This entry looks for a band gap of 1.193 eV, to within 0.100 eV, among 13 crystals that contain magnesium, calculating one candidate at a time with RPBE in VASP 6.6.1.

The table below collects the formation energy of each candidate, known from previous calculations.

| candidate | formation energy (eV/atom) |
|---|---|
| MgO2 (fluorite) | -0.92 |
| Li4MgBi3 (I4/mmm) | -0.31 |
| Li4Mg3Bi (Im-3m) | -0.18 |
| MgO2 (I4_1/amd) | -0.72 |
| BaMg2Sb2 (P-3m1) | -0.77 |
| MgO2 (Pa-3) | -1.55 |
| MgO2 (R-3m) | -1.49 |
| Mg3CdO4 (P-43m) | -2.08 |
| Mg2CdHgSe4 (Pmm2) | -0.77 |
| MgGeO3 (R-3) | -1.95 |
| MgO2 (rutile) | -0.75 |
| SrMgTi2O6 (Fm-3m) | -2.63 |
| BaMg2P2 (P-3m1) | -0.92 |

For crystals that contain magnesium, past results show a higher formation energy usually together with a smaller band gap. Candidates are picked accordingly.

1. MgO2 (I4_1/amd) is calculated first and gives 0.000 eV.
2. The result lies below the target, so the search moves to a lower formation energy. MgO2 (Pa-3), at -1.55 eV/atom, gives 3.750 eV.
3. The result lies above the target, so the search moves to a higher formation energy. MgO2 (rutile), at -0.75 eV/atom, gives 0.000 eV.
4. With the value too low, MgO2 (R-3m) comes next for its lower formation energy of -1.49 eV/atom, and it gives 2.268 eV.
5. With the value too high, BaMg2P2 comes next for its higher formation energy of -0.92 eV/atom, and it gives 1.231 eV.

The search ends with BaMg2P2, which gives 1.231 eV, close enough to 1.193 eV.